Searching among crystals that contain cadmium for a given band gap

Among 9 crystals that contain cadmium, we look for one whose band gap comes to 5.279 eV, allowing 0.040 eV. The band gap is obtained with PBEsol0 in PySCF, candidate by candidate. Geometries were taken from an earlier relaxation with PBEsol.

Each candidate's mean atomic mass is known beforehand and appears in the table below.

```
candidate,mean atomic mass (u)
Cd4TeS3 (P3m1),84.2
Al2CdTe4 (I-4),96.7
AlGaCdTe4 (I-4),102.8
RbCdF3 (cubic perovskite),51.0
Zn2CdHgS4 (P3m1),71.5
ZnCdTe2 (P3m1),108.2
CdTe (zinc blende),120.0
SrCdAsI (Pmm2),100.5
ZnCd3S4 (P-4m2),66.4
```

Earlier results for crystals that contain cadmium show that those with a higher mean atomic mass mostly have a smaller band gap. This trend guides the choice of candidates. The search starts with CdTe. Its band gap is 2.004 eV. Being too low, the value points to a lower mean atomic mass. Accordingly, ZnCd3S4 (66.4 u) is calculated next, giving 2.737 eV. Below the target as it is, this result calls for a crystal with a lower mean atomic mass. The choice falls on RbCdF3, with 51.0 u, which gives 5.290 eV. Since this falls within the tolerance, the search is complete and this crystal is the answer.